I go through 11 crystals of four elements one by one, calculating the minimum direct gap with LDA in CP2K, until one is within 0.040 eV of 4.107 eV. From earlier calculations I already have the volume per atom of each candidate:

| candidate | structure | volume per atom (Å³) |
|---|---|---|
| ScGe2SbTe5 | P3m1 | 27.82 |
| ZnCdC2O6 | R-3 | 10.04 |
| Zn3CdSeS3 | P3m1 | 20.81 |
| InB5P3N3 | Amm2 | 12.92 |
| GaInSeS | P3m1 | 24.21 |
| InBi3Se3S3 | R3m | 25.01 |
| GaB3As2N2 | Imm2 | 14.97 |
| Ga3InAsP3 | Cm | 21.56 |
| In2Sb2Te3S3 | Cm | 26.41 |
| ZnCdSn4O10 | Amm2 | 13.25 |
| AlGa2InP4 | Cm | 21.01 |

Earlier results for crystals of four elements show that those with a larger volume per atom mostly have a smaller minimum direct gap. I use this to choose the next candidate.

For GaInSeS, the first candidate, the minimum direct gap is 0.421 eV.

That is below the target. I move to a smaller volume per atom and take InB5P3N3 (12.92 Å³), which gives 0.300 eV.

Against the rule of thumb, InB5P3N3 takes me further from the target. The volume per atom alone does not decide it, and I go on. Since the value is too low, I pick ZnCdC2O6, whose volume per atom is smaller at 10.04 Å³. Result: 4.111 eV.

It matches 4.107 eV within the tolerance, so this is the crystal I wanted.